**How the pressure sets the volume per atom of VMoSn2Se8 (P2/m)**

Here we want to know what pressure brings the volume per atom of VMoSn2Se8 (P2/m) to 20.94 Å³, within a tolerance of 0.10 Å³. Each step is a calculation with rev-vdW-DF2 using VASP. Keep in mind that runs can only be done at the following settings: 0, 2, 4 and 6 GPa.

Our first try is at 0 GPa, and it gives 23.25 Å³.

So far the value is too high. Since pressure lowers the volume per atom, the next setting should lie on the side this points to, so we try 2 GPa. It gives 22.25 Å³.

Next, we draw a straight line through the last two points. It meets the target near 4.6 GPa, so we run at 4 GPa, the closest setting, and get 21.52 Å³.

Using a straight line through the two latest results, the estimate is about 5.6 GPa. The closest setting we can use is 6 GPa, and it yields 20.93 Å³.

We are now within the tolerance, which ends the search after four runs.

To keep track of what we did, the next table gathers each run in the order it was made.

```
pressure (GPa)  volume per atom (Å³)
0                              23.25
2                              22.25
4                              21.52
6                              20.93
```